The question here is which of 11 crystals of three elements reaches an effective hole mass of 0.589 mₑ, give or take 0.060 mₑ. We calculated the effective hole mass one candidate at a time, using LAK in VASP. For the crystal structures we relied on a previous relaxation done with PBE. We start from the band gaps of the candidates, which were calculated before:

| candidate | band gap (eV) |
|---|---|
| Ga4InN5 (R3m) | 1.200 |
| Zr3Si3N8 (R3) | 3.022 |
| HgPb3Se4 (R-3m) | 0.741 |
| InB3O6 (C2) | 3.932 |
| YScN2 (I4_1/amd) | 0.678 |
| LaScO3 (P3m1) | 4.029 |
| Al5AsP4 (R3m) | 2.034 |
| VInO4 (Cmmm) | 0.955 |
| TiSiO4 (C2) | 4.158 |
| KAuBr2 (P-3m1) | 1.482 |
| GeSnN2 (P2_1/c) | 1.534 |

Earlier results for crystals of three elements show that those with a larger band gap mostly have a larger effective hole mass. We used this to guide which candidate to try. First we calculated LaScO3: 1.937 mₑ. This is higher than we want, so we went to GeSnN2, whose band gap of 1.534 eV is smaller. We get 0.703 mₑ. A linear estimate based on the last two results gives a band gap of about 1.304 eV. Of the remaining crystals, Ga4InN5 is closest at 1.200 eV, and its result is 0.530 mₑ. This matches 0.589 mₑ within the tolerance, so the search is over.